Using optB88-vdW in SIESTA 5.4.2, candidates among 10 crystals of four elements are calculated one by one until one has an effective electron mass within 0.020 mₑ of 0.341 mₑ. The crystal structures were relaxed beforehand with another method, PBEsol. Given data: the band gap of every candidate, taken from earlier calculations.

```
candidate   structure  band gap (eV)
ScPb2SbO6      P4/mmm           2.24
ZrHf2Si3N8         P1           2.66
MgZnSi2O6          Cm           3.77
ScGaIn2N4        R-3m           1.14
CaTi3Pb2O9       P4mm           1.89
Sc2Al2InN5     I4/mmm           0.81
Sr2ZrSnO6        I4/m           4.01
LiIn2CuTe4        I-4           0.73
Sr2ZrHfO6        I4/m           3.91
AlGaIn2O6       P-6m2           1.82
```

Guide for the choice: in earlier results for crystals of four elements, the effective electron mass is mostly larger where the band gap is larger.

The first candidate is Sc2Al2InN5, with an effective electron mass of 0.295 mₑ. To bring the value up, ScGaIn2N4 is taken next, since its band gap is larger (1.14 eV). The result is 0.279 mₑ. Against the rule of thumb, ScGaIn2N4 moved the value away from the target. The band gap alone does not decide, and the search goes on. To bring the value up, AlGaIn2O6 is taken next, since its band gap is larger (1.82 eV). The result is 0.236 mₑ. The rule of thumb fails for AlGaIn2O6, whose result moved away from the target. Since band gap does not settle it alone, the search goes on. Since the value is too low, the search moves to a larger band gap. The choice is ScPb2SbO6 (2.24 eV), which gives 0.331 mₑ. Match found. The search is complete after four runs.